On the share of Hf replaced by Zr required for a prescribed lattice parameter c of HfS2 (CdI2 type)

Using the unnamed code at the r2SCAN+D3(BJ) level, we search for the share of Hf replaced by Zr at which the lattice parameter c of HfS2 (CdI2 type) equals 5.8690 Å within 0.0010 Å. In the present work, only the settings 0, 25, 50 and 75 % were accessible to calculation.

The first run, at 0 %, gives 5.8773 Å. A result that is too high at the outermost setting leaves only one direction open. The subsequent run therefore used 50 %, for which the value was 5.8601 Å. A linear estimate from the last two runs gives about 24 %. The nearest setting that can be used is 25 %, yielding 5.8688 Å. This falls within the tolerance, and the search is accordingly concluded.

For reference, the complete sequence of runs is given in the following table.

| share replaced (%) | c (Å) |
|---|---|
| 0 | 5.8773 |
| 50 | 5.8601 |
| 25 | 5.8688 |